Target: a volume per atom of 12.2 Å³ ± 0.1 Å³ for Co6WMo (P-6m2). The setting varied is pressure, and each run is an EAM calculation in LAMMPS. The available settings are limited to 0, 5, 10, 15 and 20 GPa.

Starting at 20 GPa, the value obtained is 11.1 Å³. The current value is too low, and pressure lowers the volume per atom. The search therefore continued with 15 GPa, which produced 11.3 Å³. That moved towards the target without reaching it. Going further, to 10 GPa, yields 11.6 Å³. The last two runs, joined by a straight line, point to about 0.0 GPa. Taking the nearest available setting, 0 GPa, gives 12.2 Å³. This meets the target within the tolerance, and the search finished after four runs.